We determine the biaxial strain in the (001) plane at which the in-plane stress of CsMn2P2 (I4/mmm) reaches 1.00 GPa within 0.20 GPa, using PBEsol calculations in VASP. Calculations are available only at the following settings: -1.6, -0.8, +0.8 and +1.6 %.

The search starts at -0.8 %, giving -1.00 GPa. It is known that more stretching needs more tensile stress. As the value so far is too low, the search moves to +0.8 %, which gives 0.97 GPa. This agrees with the target within the tolerance. The search ends after two runs.